**Matching a target minimum direct gap within crystals that contain germanium**

Which of 10 crystals that contain germanium has a minimum direct gap of 4.4 eV, within 0.1 eV? We calculate the minimum direct gap one candidate at a time with HSE06 in VASP. These calculations start from structures that we relax beforehand with PBEsol.

We already know the mean atomic mass of all candidates, as the following table shows.

```json
[
  {"candidate": "HfGeO4 (Cmmm)", "mean atomic mass (u)": 53},
  {"candidate": "Cu4Hg2GeSnSe8 (Amm2)", "mean atomic mass (u)": 92},
  {"candidate": "ZrGeO4 (Cmmm)", "mean atomic mass (u)": 38},
  {"candidate": "SiGe (P6_3mc)", "mean atomic mass (u)": 50},
  {"candidate": "Cs3LiGe4 (Pnma)", "mean atomic mass (u)": 87},
  {"candidate": "SiGe4 (R-3m)", "mean atomic mass (u)": 64},
  {"candidate": "GeSnO4 (P6_3)", "mean atomic mass (u)": 43},
  {"candidate": "GeS2 (I-42d)", "mean atomic mass (u)": 46},
  {"candidate": "HfGe2N4 (R3m)", "mean atomic mass (u)": 54},
  {"candidate": "TiGeO4 (P-42_1m)", "mean atomic mass (u)": 31}
]
```

Earlier results for crystals that contain germanium show that those with a higher mean atomic mass mostly have a smaller minimum direct gap, and this guides the choice.

The first candidate is HfGeO4, and its minimum direct gap comes out at 3.4 eV.

To bring the value up, we take GeSnO4, a crystal with a lower mean atomic mass of 43 u. The result is 4.4 eV.

With this result the crystal matches 4.4 eV, and the search stops after two runs.